Here we search 14 crystals that contain gallium for a minimum direct gap of 1.70 eV. The tolerance is 0.06 eV. We calculate one candidate after the other with r2SCAN+D3(BJ) in VASP. We already know the volume per atom of each candidate from earlier calculations:

| candidate | volume per atom (Å³) |
|---|---|
| Ga2SeS (C2/m) | 23.063 |
| GaAlN2 (Cm) | 10.811 |
| GaSb3Te2Se4 (Cm) | 27.956 |
| GaIn3Te2S2 (P3m1) | 29.704 |
| Ga3As2P (Imm2) | 21.573 |
| GaCuCl4 (P2/m) | 20.735 |
| Ga4TeSe3 (P3m1) | 25.959 |
| GaB5As6 (Pmm2) | 14.832 |
| Ga3InTe4 (P3m1) | 31.684 |
| GaInTe2 (P3m1) | 33.044 |
| Ga6In2Se5S3 (P3m1) | 24.491 |
| ZnGa2S4 (R-3m) | 20.006 |
| GaS (P-6m2) | 21.434 |
| Al3GaSb2As2 (Amm2) | 25.642 |

Earlier results give us a rule of thumb for crystals that contain gallium. When the volume per atom is larger, the minimum direct gap is mostly smaller. This guides which candidate we try. First candidate: GaIn3Te2S2. Its minimum direct gap is 0.88 eV. We are below the target. So we look for a smaller volume per atom. Ga6In2Se5S3, at 24.491 Å³, gives 1.13 eV. Using a straight line through the last two results, we aim for a volume per atom near 12.605 Å³. The best match left is GaAlN2, at 10.811 Å³. It gives 3.60 eV. A linear estimate through the last two points gives a volume per atom of about 21.334 Å³. Among the remaining crystals, GaS is nearest (21.434 Å³). We get 2.26 eV. We are above the target. So we look for a larger volume per atom. Ga2SeS, at 23.063 Å³, gives 1.68 eV. That is close enough to 1.70 eV. This crystal is the one we wanted.